**Setting the lattice parameter c of CdHg4Te3Se2 (C2/m) by pressure**

At what pressure does the lattice parameter c of CdHg4Te3Se2 (C2/m) reach 10.2741 Å, within 0.0200 Å? Calculations with r2SCAN in VASP answer this. Calculations can be done for 0, 1.5, 3 and 6 GPa and for no other setting.

The first run, at 0 GPa, gives 10.3765 Å. Current value: too high. Because pressure usually shortens the lattice parameters, we move to 3 GPa. Result: 10.1949 Å. A straight line through the last two runs reaches the target near 1.7 GPa. The nearest available setting is 1.5 GPa, which gives 10.2744 Å. This is within the tolerance. The search ends.